## Biaxial strain in the (0001) plane required for a chosen volume per atom in MoTeSe (P-6m2)

The aim is to find the biaxial strain in the (0001) plane at which MoTeSe (P-6m2) has a volume per atom of 21.8 Å³ to within 0.1 Å³, using rev-vdW-DF2 in VASP. We can carry out calculations at -3, -2, -1 and 0 %, and at no other settings.

The run at 0 % comes out at 22.8 Å³.

Because stretching a crystal usually gives it more volume, a result that is too high calls for a move towards -1 %. That run gives 22.5 Å³.

From the last two runs, a linear estimate gives roughly -3.3 %. The run at -3 %, the closest available, yields 21.8 Å³.

That is within the tolerance of the target, so the search stops here.